## Finding the pressure that gives Hf2TiO6 (I4/mmm) the wanted band gap

We want the pressure that brings the band gap of Hf2TiO6 (I4/mmm) to 1.51 eV, allowing 0.01 eV either way. Calculations with PBEsol in Quantum ESPRESSO settle this. The workflow supports runs at 0, 4, 8 and 16 GPa and at no other settings.

We start at 0 GPa, which gives 1.46 eV.

A first run at the outermost setting gave a value that was too low. The only way to go from there is toward the other end, so we tried 8 GPa next and got 1.51 eV.

That is inside the tolerance for a target of 1.51 eV, so we stop after two runs.